This entry records the search for a crystal, among 10 crystals that contain arsenic, with a band gap of 1.22 eV, within 0.05 eV. The band gap is calculated with r2SCAN+D3(BJ) in VASP 6.6.1, one candidate at a time. Relaxation of the crystal structures had been carried out beforehand with PBEsol.

For all candidates, the mean atomic mass is available in advance, as shown below.

\begin{tabular}{lrr}
\hline
candidate & structure & mean atomic mass (u) \\
\hline
GaSbAsP & R3m & 74.34 \\
Al2In4As3P3 & Pmm2 & 69.24 \\
GaInAs2 & P-4m2 & 83.60 \\
ZnGeAsP & I2\_12\_12\_1 & 60.98 \\
Mg3SbAs & Pmm2 & 53.92 \\
Al2In3As4P & Cm & 72.91 \\
AlGaIn2As4 & P-42m & 78.25 \\
In5As3P2 & Cm & 86.08 \\
GdAs & rock salt & 116.09 \\
Al3Sb2As & I-4m2 & 66.56 \\
\hline
\end{tabular}

The search is guided by earlier results for crystals that contain arsenic: in these, a higher mean atomic mass is mostly accompanied by a smaller band gap. The initial calculation, for In5As3P2, returns 0.48 eV. This lies below the target. With its lower mean atomic mass of 60.98 u, ZnGeAsP is calculated next and gives 1.20 eV. With this result inside the tolerance, the crystal sought has been found after two runs.